At which biaxial strain in the (001) plane does the in-plane stress of ZnCr2O4 (spinel) reach -5.486 GPa, within 0.500 GPa? I answer this with MACE-MPA-0 calculations in MACE. You can choose among -2.4, -1.2, +1.2 and +2.4 %, since these are the settings at which runs can be done.

The first calculation is at +1.2 %. It gives 2.548 GPa.

With the value too high, I look at what we know: more stretching needs more tensile stress. This points me to -2.4 %, and that run gives -5.162 GPa.

Close enough: the search finishes here, after two runs in total.